# Strain along [110] under uniaxial stress required for a target maximum zone-centre phonon frequency without LO shift in MgO (rock salt)

The aim is to find the strain along [110] under uniaxial stress at which the maximum zone-centre phonon frequency without LO shift of MgO (rock salt) reaches 419.59 cm⁻¹, within 2.00 cm⁻¹. This is determined from revTPSS calculations in VASP 6.6.1. The available settings are limited to 0, +1.2, +2.4 and +3.6 %.

The search begins at 0 %, which gives 393.64 cm⁻¹. Starting from an extreme setting gave a value that is too low. That leaves settings on one side only, and the next run, with +2.4 %, gives 418.86 cm⁻¹. The value falls inside the tolerance, which ends the search.